# Adjustment of thickness of a film with (110) faces to reach a set minimum direct gap for CdS (zinc blende)

For CdS (zinc blende), the thickness of a film with (110) faces giving a minimum direct gap of 1.262 eV, to within 0.040 eV, was sought through a series of calculations with vdW-DF-cx in Quantum ESPRESSO. The geometries used here came from an earlier relaxation with PBE. Only the settings 4.2, 8.4, 12.6 and 16.8 Å were open to calculation.

At 8.4 Å, the starting point, the result was 1.571 eV. The value lay above the target. Since a single run gave no direction, a second was made at 12.6 Å, giving 1.379 eV. The change was in the right direction but too small. A run further along, at 16.8 Å, gave 1.263 eV. The target of 1.262 eV was thereby met within the tolerance, and the search ended after three runs.